### Locating, among crystals that contain aluminium, a crystal of given minimum direct gap

Which of 11 crystals that contain aluminium reaches a minimum direct gap of 0.655 eV, within 0.100 eV? To answer this, I computed the minimum direct gap of one candidate at a time with PBEsol in VASP.

For all candidates the mean atomic mass is available beforehand. I list it in the following table.

| candidate | mean atomic mass (u) |
|---|---|
| AlB2P3 (Imm2) | 24 |
| AlGaIn2P4 (Pmm2) | 56 |
| AlGa2P3 (C2) | 43 |
| Al3Ga3WO12 (R3) | 35 |
| Y2ScAlO6 (I4/m) | 35 |
| Al2CuAuSe4 (I-4) | 79 |
| Al2GaBSb2As2 (Cm) | 66 |
| AlIn3SbP3 (Pmm2) | 73 |
| AlB2N3 (Cmc2_1) | 15 |
| Al2In3As2P3 (R3m) | 64 |
| Al2Se3 (Cc) | 58 |

For crystals that contain aluminium, previous results indicate that the minimum direct gap is mostly smaller when the mean atomic mass is higher. This guided my selection. The search opened with Al3Ga3WO12, which yielded 3.135 eV. Since the result is above the target, the next candidate was AlIn3SbP3, with a higher mean atomic mass of 73 u. This gave 0.444 eV. A linear estimate from the last two results places the target near a mean atomic mass of 70 u. The nearest remaining candidate is Al2GaBSb2As2, with 66 u, which gave 0.154 eV. The result for Al2GaBSb2As2 moved away from the target, contrary to the rule of thumb, so the mean atomic mass is evidently not all that matters. I continued the search nonetheless. Since the result is below the target, the next candidate was Al2Se3, with a lower mean atomic mass of 58 u. This gave 1.839 eV. Drawing a straight line through the two most recent points, I expect the target at a mean atomic mass of roughly 64 u. I therefore calculated Al2In3As2P3, whose mean atomic mass of 64 u is the closest left, and obtained 0.660 eV. This crystal is therefore the one I was looking for.